Target: a maximum zone-centre phonon frequency without LO shift of 570.41 cm⁻¹ ± 1.00 cm⁻¹ for SrTiO3 (P4mm). The setting varied is pressure, and each run is a PBEsol calculation in Quantum ESPRESSO. The available settings are limited to 0, 1.5, 3 and 6 GPa.

Run 1 is at 0 GPa and gives 545.68 cm⁻¹. An undershoot at the very first run, which used the outermost setting, leaves a single direction open. Moving one step in that direction, to 1.5 GPa, gives 546.59 cm⁻¹. Still short of the target, though heading the right way. Continuing to 6 GPa gives 570.39 cm⁻¹. As this is close enough to the target of 570.41 cm⁻¹, no further runs were needed.